The task is to find, among 12 films that contain sulfur, one with an ionisation energy of 5.19 eV, within 0.06 eV. Candidates are calculated one after another with PBEsol in Quantum ESPRESSO.

The table below gives the band gap for each candidate, taken from earlier calculations.

```
candidate          crystal structure    film  band gap (eV)
Sn2Pb3Se4S(11-20)                R3m   4.2 Å           1.28
Mg3ZnS4(11-20)                  R-3m   5.5 Å           0.37
GaCuSeS(010)                      Cc  11.5 Å           1.11
SrCa4S5(11-20)                  R-3m   4.0 Å           2.87
ZnCdHgS3(11-20)                 P3m1   6.0 Å           1.54
MgZn2S3(100)                   I-4m2   3.8 Å           2.95
Zn3Se2S(100)                  Cmc2_1  11.7 Å           2.10
Pb4Te2SeS(010)                  C2/m  11.0 Å           0.17
AgGaS2(110)                    I-42d  10.0 Å           1.67
GaInTeS(100)                  Pmn2_1   8.2 Å           0.47
Cu2S(001)                   P4_32_12   5.2 Å           1.10
VGaS4(110)                      Cmcm  16.9 Å           0.61
```

Earlier results for films that contain sulfur show that those with a larger band gap mostly have a higher ionisation energy, and we use this to guide the choice.

1. Starting with Mg3ZnS4(11-20), we obtain 4.61 eV.
2. Because the last result is too low, the next choice is GaCuSeS(010), a crystal with a larger band gap (1.11 eV). It gives 5.23 eV.

This crystal meets the target within the tolerance, and no further candidates need to be checked.